# Which of the crystals that contain boron has the formation energy we want?

Calculations with LDA in CP2K are made one candidate at a time, to find which of 12 crystals that contain boron has a formation energy of -0.32 eV/atom, within 0.04 eV/atom. For every candidate, the mean atomic mass is known in advance, as follows.

| candidate | structure | mean atomic mass (u) |
|---|---|---|
| Al3B3PN5 | Amm2 | 17.9 |
| AlBSb2 | P3m1 | 70.3 |
| B6AsP2N3 | P31m | 20.3 |
| AlBAs2 | C2/m | 46.9 |
| GaBP2 | P-4m2 | 35.6 |
| AlB3As4 | Imm2 | 44.9 |
| AlBSbP | P3m1 | 47.6 |
| InBP2 | P-4m2 | 46.9 |
| Ga2B2SbN3 | Pmm2 | 40.6 |
| B4SbAsP2 | Cm | 37.7 |
| AlB3N4 | Pmm2 | 14.4 |
| B4AsN3 | P-6m2 | 20.0 |

For crystals that contain boron, earlier calculations suggest that the formation energy is mostly higher when the mean atomic mass is higher. The choice of candidates follows that trend. Starting with AlB3N4, the calculation gives -1.15 eV/atom. Below the target, then. Next in line is AlB3As4, chosen for its higher mean atomic mass of 44.9 u, and it gives 0.55 eV/atom. By a linear estimate from the last two results, the target lies near a mean atomic mass of 29.3 u. The closest remaining candidate is GaBP2, at 35.6 u, which yields -0.23 eV/atom. Too high, then. Next is B6AsP2N3, whose mean atomic mass of 20.3 u is lower, and it yields -0.34 eV/atom. This is the crystal the search was looking for, found after four runs.